### Locating a specified electronic permittivity among crystals of three elements

Candidates: 11 crystals of three elements. The electronic permittivity of each is calculated in turn with PBE in VASP 6.6.1 until one reaches 5.776 within 0.200.

Candidate minimum direct gaps from earlier calculations are tabulated below.

| candidate | minimum direct gap (eV) |
|---|---|
| ZrTiO4 (P2/c) | 2.804 |
| ZrSnO4 (Cmmm) | 2.011 |
| HfTiO4 (P-4m2) | 2.394 |
| CsAu3O2 (P-3m1) | 1.998 |
| HfSi3O8 (P2) | 4.759 |
| RbMgF3 (cubic perovskite) | 7.132 |
| Mg3CdF8 (Pm-3m) | 4.793 |
| PbTiO3 (cubic perovskite) | 1.649 |
| TiSiO4 (P-42_1m) | 1.580 |
| CaMgC4 (Cm) | 2.961 |
| CsCu3S2 (P-3m1) | 1.890 |

Earlier results for crystals of three elements show that a larger minimum direct gap mostly goes with a lower electronic permittivity. This guides the choice among crystals of three elements.

Starting with RbMgF3, the calculated electronic permittivity is 2.173.

Since the value falls short of the target, CaMgC4 is chosen next for its smaller minimum direct gap of 2.961 eV. Result: 4.186.

To raise the value, a crystal with a smaller minimum direct gap is taken: TiSiO4, at 1.580 eV. Its result is 5.890.

The target of 5.776 is met by this crystal, and the search stops here.